The search concerned 9 crystals of the CsCl type. A density of 9.1 g/cm³, with a tolerance of 0.1 g/cm³, was to be found, and the candidates were calculated one at a time at the HSE06 level with the unnamed plane-wave code. The mean atomic mass was available for every candidate in advance and is tabulated below.

```
candidate  mean atomic mass (u)
PtRu                      148.1
NiSn                       88.7
PbSe                      143.1
SnSe                       98.8
GeSe                       75.8
LiPd                       56.7
AlFe                       41.4
VRh                        76.9
VCo                        54.9
```

For crystals of the CsCl type, it was found earlier that the density is mostly higher where the mean atomic mass is higher. This trend is used in selecting candidates.

The calculations began with GeSe, whose density came out as 6.2 g/cm³.

The value falls short of the target. Accordingly, SnSe, whose mean atomic mass is higher at 98.8 u, was calculated next and yielded 6.8 g/cm³.

Since the last result was too low, a candidate with a higher mean atomic mass was taken. For PbSe (143.1 u), 9.0 g/cm³ was obtained.

This crystal is therefore the one that was sought, and the search is ended.